Screening crystals that contain mercury for a target effective electron mass

The question is which of 11 crystals that contain mercury reaches an effective electron mass of 0.32 mₑ, within 0.02 mₑ. Each candidate is calculated in turn, with rev-vdW-DF2 in VASP 6.6.1. For each candidate, earlier calculations provide the band gap. These values are listed below.

\begin{tabular}{lrr}
\hline
candidate & structure & band gap (eV) \\
\hline
Hg4SeS3 & Pm & 0.992 \\
Hg4Se3S & Pm & 0.690 \\
Hg3SO6 & P3\_121 & 0.524 \\
HgS & P3\_221 & 1.151 \\
HgAsI2N & Amm2 & 1.045 \\
HgPb2I6 & P3m1 & 1.223 \\
CrHg2O4 & C2/c & 0.857 \\
Hg2WO4 & C2/c & 1.615 \\
Hg2TeO4 & P2/c & 0.288 \\
MgHgO2 & R-3m & 1.770 \\
HgWSeO6 & P-42\_1m & 2.169 \\
\hline
\end{tabular}

Earlier results for crystals that contain mercury show a trend. Those with a larger band gap mostly have a larger effective electron mass. This guides the choice of candidates.

Run 1 is for HgS (P3_221). It gives 0.76 mₑ.

Too high. So the next candidate has a smaller band gap. This is Hg3SO6, at 0.524 eV. Result: 0.37 mₑ.

A straight line through the last two results puts the target at a band gap of about 0.444 eV. Of the candidates left, Hg2TeO4 comes nearest with 0.288 eV, and it gives 0.20 mₑ.

Search ended. Based on the results so far and the search rule, the wanted crystal should have a band gap between 0.288 eV and 0.524 eV. No untried candidate lies in this range. The closest result was that of Hg3SO6, with 0.37 mₑ.